## The pressure at which La (hcp) reaches the wanted density

The question was at which pressure the density of La (hcp) reaches 6.58 g/cm³, to within 0.08 g/cm³. I've tried to answer it with PBE calculations in GPAW. Bear in mind that the only settings available for runs are 0, 2, 4 and 8 GPa.

Starting at 0 GPa, I obtained 6.10 g/cm³.

So far the value had come out too low. As pressure raises the density, the sensible next step was 2 GPa, and that run gave 6.55 g/cm³. That falls within the tolerance, so no further runs were needed.